We determine the pressure for which the mean nearest-neighbour distance of GaInP2 (R3m) comes to 2.453 Å, within 0.002 Å, by a sequence of calculations with GFN1-xTB in tblite. At settings other than 0, 1.5, 3 and 4.5 GPa, no runs could be done.

The calculation at 3 GPa serves as a starting point and gives 2.423 Å. It is known that pressure usually brings the atoms closer together. With the current value too low, the search therefore moves to 1.5 GPa, where the result is 2.437 Å.

A straight line fitted through the two latest points meets the target near −0.2 GPa. The closest setting available, 0 GPa, yields 2.452 Å. This result is close enough to the target of 2.453 Å, so the search stops here, after three runs in total.